For Al2FeRu (P4/mmm), the pressure required for a Fermi velocity of 3.69 ×10⁵ m/s within 0.01 ×10⁵ m/s is located by successive r2SCAN runs in VASP 6.6.1. All structures had been relaxed with PBE prior to these calculations. Calculations are available only at the following settings: 0, 2, 4 and 6 GPa.

At 6 GPa, the initial calculation yields 3.73 ×10⁵ m/s.

An extreme setting was tried first. Its result was too high, which leaves only the settings on one side of it. Of these, 2 GPa is run next and gives 3.66 ×10⁵ m/s.

From a straight line through the last two runs, the target lies at about 3.7 GPa. The run at 4 GPa, the closest available setting, gives 3.69 ×10⁵ m/s.

This meets the target of 3.69 ×10⁵ m/s within tolerance, and the search stops.